### Search over biaxial strain in the (111) plane for a target mean nearest-neighbour distance of CsRbPtI6 (F-43m)

The task was to determine at which biaxial strain in the (111) plane CsRbPtI6 (F-43m) has a mean nearest-neighbour distance of 3.005 Å to within 0.001 Å. I answered it with CHGNet 0.3.0 runs in the chgnet package. Calculations can be carried out at -2.4, -1.6, -0.8 and 0 % and at no other setting.

I began with a run at -2.4 %, which gave 2.998 Å.

So far the result is too low. It is known that stretching a crystal usually moves its atoms apart. On that basis I continued with -1.6 %, which gave 3.005 Å. The result lies within the tolerance of the target, so no further runs are needed.